Which pressure gives Cs2LiSbI6 (Fm-3m) a band gap of 1.45 eV, within 0.02 eV? This is found by calculation, with PBEsol in VASP 6.6.1. The choice is restricted to 0, 1.5, 3 and 6 GPa.

At 0 GPa, the first calculation gives 1.65 eV. 1.5 GPa comes next and gives 1.58 eV. The opening run, made at the end of the range, came out too high, which left only one direction to search.

A straight line through the last two runs reaches the target at about 4.3 GPa. The nearest available setting, 3 GPa, gives 1.51 eV. The last step went the right way but not far enough. Next is 6 GPa, which gives 1.41 eV. The search ends without a match. 3 GPa and 6 GPa are neighbours among the available settings, and their results bracket 1.45 eV, yet both fall outside the tolerance. The closer one is 6 GPa, with 1.41 eV. Linear interpolation puts the target at about 4.8 GPa.